The question addressed here is what pressure gives Ti2ZnSn (Pmmm) a lattice parameter a of 2.9250 Å, to within 0.0030 Å. Each step is a calculation with PET-OMat-S, carried out in UPET 0.3.1. The available settings are limited to 0, 1.5, 3, 4.5 and 6 GPa.

Starting at 0 GPa, the value obtained is 2.9652 Å. The current value is too high, and pressure usually shortens the lattice parameters. The search therefore continued with 3 GPa, which produced 2.9377 Å. The last two runs, joined by a straight line, point to about 4.4 GPa. Taking the nearest available setting, 4.5 GPa, gives 2.9252 Å. The value is accepted, being within the tolerance, and the search ends.